This search addresses the thickness of a film with (0001) faces at which Al2O3 (R-3c) attains a minimum direct gap of 4.89 eV (tolerance 0.02 eV), using CP2K at the PBE level. Runs could be performed at 4.4, 8.7, 13.1 and 17.5 Å only.

At 4.4 Å, a value of 3.45 eV is obtained. The value from the first run at an extreme setting was found to be too low, which left settings on one side only. 13.1 Å was taken next and gave 4.85 eV. Since the target has not yet been reached, the setting is moved further in the same direction to 17.5 Å, where 4.89 eV is obtained. The target of 4.89 eV is thus met within the tolerance, and no further runs were required.